Finding a target ionisation energy among films with (11-20) faces

An ionisation energy of 4.715 eV, within 0.040 eV, is looked for among 11 films with (11-20) faces. Candidates are calculated singly with PBE in VASP 6.6.1. The band gap of each candidate, known from earlier calculations, is listed in the table below.

| candidate | crystal structure | film | band gap (eV) |
|---|---|---|---|
| Ga4InAs5(11-20) | R3m | 4.1 Å | 1.505 |
| Li2ICl(11-20) | R-3m | 6.0 Å | 3.499 |
| AlInSbAs(11-20) | P3m1 | 10.9 Å | 0.817 |
| Bi4Te3(11-20) | R-3m | 8.9 Å | 0.169 |
| YAlO3(11-20) | – | 11 Å, O at the surface | 3.978 |
| Si5Ge(11-20) | P3m1 | 7.8 Å, H-capped | 1.236 |
| Si2GeSn(11-20) | P3m1 | 8.2 Å, H-capped | 1.393 |
| LiGaAsI(11-20) | R3m | 12.4 Å | 1.089 |
| Zn4CdTe2S3(11-20) | R3m | 4.1 Å | 2.505 |
| AlGa4As5(11-20) | R3m | 6.1 Å | 0.340 |
| AlInCdO4(11-20) | R3m | 5.0 Å | 0.871 |

Among films with (11-20) faces, a larger band gap has mostly been found together with a higher ionisation energy in earlier results. The choice of the next candidate was guided by this. For Si2GeSn(11-20), the first candidate, an ionisation energy of 4.771 eV is calculated. With the result above the target, Si5Ge(11-20) is calculated next, as its band gap of 1.236 eV is smaller. This yields 4.722 eV. The search is complete at this point. The crystal sought is this one, found after two runs.